We have 10 crystals of space group C2 and want one with a band gap of 0.7 eV, allowing 0.1 eV. Calculations with LDA in VASP are made for one candidate at a time. We start from values of mean nearest-neighbour distance that were already calculated for every candidate:

```
candidate    mean nearest-neighbour distance (Å)
Ga3AsP2O12                                  1.62
Al2Ag2TeSe3                                 2.46
Mg8S3O5                                     2.04
Tl2Cu2Se3S                                  2.37
Ti2Si3Ge                                    2.53
Au4S3O3                                     2.11
Al3Ag5                                      2.73
W2MoSi5Ge                                   2.55
TiO2                                        1.80
LaScTa2O8                                   1.96
```

For crystals of space group C2, earlier results suggest that mean nearest-neighbour distance and band gap mostly move in opposite directions. A candidate with a larger mean nearest-neighbour distance is therefore likely to have a smaller band gap, and we choose accordingly. The search opens with Ga3AsP2O12. Its band gap is 3.8 eV. The value lies above the target. Moving to a larger mean nearest-neighbour distance, we calculate Tl2Cu2Se3S, whose mean nearest-neighbour distance is 2.37 Å, and get 0.0 eV. Joining the last two results by a straight line, we expect the target at a mean nearest-neighbour distance near 2.23 Å. The closest remaining candidate is Au4S3O3 (2.11 Å), which gives 0.2 eV. We fall short of the target, so the next candidate is LaScTa2O8, with a smaller mean nearest-neighbour distance of 1.96 Å. Its result is 3.6 eV. The last two results, joined by a straight line, reach the target at a mean nearest-neighbour distance of roughly 2.09 Å. Mg8S3O5, with 2.04 Å, is the nearest candidate left, and its result is 1.3 eV. The search stops here without finding the crystal. The rule we followed, together with what we have computed, points to a mean nearest-neighbour distance between 2.04 Å and 2.11 Å, but no candidate left to try has a value there. Of the crystals examined, Au4S3O3 came nearest, with 0.2 eV.